The task is to find, among 15 crystals of space group R3m, a crystal with an effective electron mass of 0.387 mₑ, to within 0.030 mₑ, calculating one candidate at a time with PBEsol in VASP 6.6.1. The earlier calculations give us the minimum direct gap of every candidate, as the table shows:

```
candidate	minimum direct gap (eV)
Na2Li2TeO	1.0
Al4Sb3As	0.4
Al3B4N7	3.8
MgZn3SeS3	1.6
Al8C4S3O	0.3
Zn2Cd5Se6S	0.6
NaAgCl2	1.9
MgZn4Se2S3	1.6
GaIn3P4	0.5
Mg2Zn2CdSe5	1.0
ScB4N5	2.0
Al2GaInN4	1.0
CaAlInO4	2.4
Al3Ga5As4P4	0.9
AgCNO	1.7
```

What guides the choice is a trend in earlier results for crystals of space group R3m: where the minimum direct gap is larger, the effective electron mass is mostly larger too. The first calculation is for Al8C4S3O, and the result is 0.320 mₑ. Since that is too low, Al4Sb3As, with a larger minimum direct gap of 0.4 eV, is next. Result: 0.102 mₑ. For Al4Sb3As the rule of thumb fails, and the result drifts away from the target. So the minimum direct gap isn't everything, and we carry on. We're below the target, so we pick Al3Ga5As4P4, whose minimum direct gap of 0.9 eV is larger. That gives 0.104 mₑ. We're below the target, so we pick MgZn3SeS3, whose minimum direct gap of 1.6 eV is larger. That gives 0.163 mₑ. The value is too low. The next choice is therefore NaAgCl2, which has a larger minimum direct gap of 1.9 eV, and its result is 0.369 mₑ. That matches the target of 0.387 mₑ, so this is the crystal the search was after.